At what pressure does the lattice parameter c of Mg4ZnCdO6 (P2/m) reach 7.47 Å, to within 0.01 Å? We answer this with calculations using PBEsol in GPAW 26.7.0. The setting cannot be varied freely here, because results can be obtained at 0, 4, 8, 12 and 16 GPa and at no other values.

Starting at 0 GPa, we find 7.50 Å. At this stage the value is too high. It is known that pressure usually shortens the lattice parameters, and so the setting 8 GPa should bring the value closer to the target. The run gives 7.39 Å. A linear estimate from the last two points puts the target at roughly 2.2 GPa, so the next run is at 4 GPa, the nearest setting we can use. It yields 7.45 Å. Both neighbouring settings, 0 GPa and 4 GPa, miss the target of 7.47 Å, one from each side, and neither comes within the tolerance. We therefore take the closer, 4 GPa, with 7.45 Å. A linear estimate between the two results suggests that the target would be met at about 2.4 GPa, a setting not among those available.